Search over pressure for Fe5Ni3Pt2 (P2/m). Target mean nearest-neighbour distance: 2.4412 Å within 0.0020 Å. Each run is a PBEsol calculation in VASP. The choice is limited to 0, 4, 8 and 12 GPa. Runs at other settings are not possible.

First setting 0 GPa. The value comes out as 2.4844 Å. Current value: too high. Since pressure usually brings the atoms closer together, the search moves toward 4 GPa. The run at 4 GPa gives 2.4691 Å. Drawing a straight line through the two latest runs points to about 11.3 GPa. So the next run is at 12 GPa, which gives 2.4424 Å. This is close enough. The search is complete after three runs.